You vary the share of Nb replaced by W for NbC (rock salt) until its bulk modulus comes to 213.89 GPa within 6.00 GPa. The calculations run in UPET 0.3.1 with PET-MAD-S 1.6. Only the settings 0, 25, 50, 75 and 100 % are available for runs.

Run one uses 100 % and returns 337.49 GPa. The first value is too high, and the setting behind it already lies at the edge of the range. The remaining candidates all lie on one side, and 75 % comes next. It yields 319.88 GPa. The value moved toward the target but did not reach it. You continue to 50 % and get 292.32 GPa. Still short of the target, you push on to 25 %. The result is 276.66 GPa. The last step went the right way but not far enough, so the next run goes further, to 0 %. It gives 213.13 GPa. With this result the search is complete. Exactly 213.89 GPa corresponds to about 0.3 %, interpolated between the runs.